Goal: find the biaxial strain in the (010) plane at which the volume per atom of La2AlSi (Amm2) is 27.180 Å³, give or take 0.070 Å³. The calculations are done with optB88-vdW in CP2K. Runs can only be done at the following settings: -4.5, -3, -1.5 and 0 %.

At 0 %, the first calculation gives 27.715 Å³.

Given that stretching a crystal usually gives it more volume, and with the last value too high, the search moves on to −1.5 %. That run gives 27.225 Å³.

With that, the result is inside the tolerance and no further runs are needed.